Dependence of the volume per atom of Ti2W3 (Fmmm) on the biaxial strain in the (010) plane and choice of a working point

Target: a volume per atom of 15.914 Å³ for Ti2W3 (Fmmm), within 0.020 Å³, reached by adjusting the biaxial strain in the (010) plane. Method: PBE, in VASP 6.6.1. Calculations are available only at the following settings: -2.25, -1.5, -0.75 and 0 %.

Starting at 0 %, the result is 16.174 Å³. So far the result is too high. It is known that stretching a crystal usually gives it more volume. The search therefore continues with -1.5 %, and the calculation returns 15.909 Å³. This is within tolerance: -1.5 % gives 15.909 Å³, close enough to 15.914 Å³. That concludes the search after two runs. If the runs are interpolated, the setting for exactly 15.914 Å³ comes out at roughly -1.472 %.